## Required share of In replaced by Al for a target formation energy in In2CdO4 (spinel)

We need the share of In replaced by Al that brings the formation energy of In2CdO4 (spinel) to -1.9492 eV/atom, within 0.0500 eV/atom. Runs are made with PBE in VASP. Results can be obtained only for 0, 25, 50, 75 and 100 %.

Run 1 at 100 % gives -2.4377 eV/atom.

Run one was made at an extreme setting and came out too low. That leaves settings on one side only. 50 % is next, with a result of -1.9146 eV/atom.

The target was -1.9492 eV/atom. This result is within the tolerance, so the search stops.

Between the runs, the interpolated setting for -1.9492 eV/atom is about 53.3 %.